**Which of the crystals of space group I-4m2 reaches the target band gap**

Among 8 crystals of space group I-4m2, we look for a band gap of 0.64 eV, within 0.09 eV, and run HSE06+D3(BJ) in VASP 6.6.1 on one candidate at a time. The crystal structures stem from an earlier PBEsol relaxation.

The following table lists the mean atomic mass, known beforehand for every candidate.

| candidate | mean atomic mass (u) |
|---|---|
| Al2Ga2InAs5 | 68.3 |
| Ga5SbAs2P2 | 68.2 |
| Al5SbAs2P2 | 46.8 |
| In5SbAs2P2 | 90.8 |
| Hg3SeS2 | 124.1 |
| Cd3SeS2 | 80.1 |
| BaSrCu4O4 | 54.3 |
| Mg3SeS2 | 36.0 |

The choice follows a trend in earlier results for crystals of space group I-4m2: a higher mean atomic mass usually comes with a smaller band gap.

The search starts with BaSrCu4O4 and yields 2.88 eV. Too high. The next candidate, In5SbAs2P2, has a higher mean atomic mass (90.8 u) and yields 0.59 eV. This crystal is the one the search looks for, so it ends here.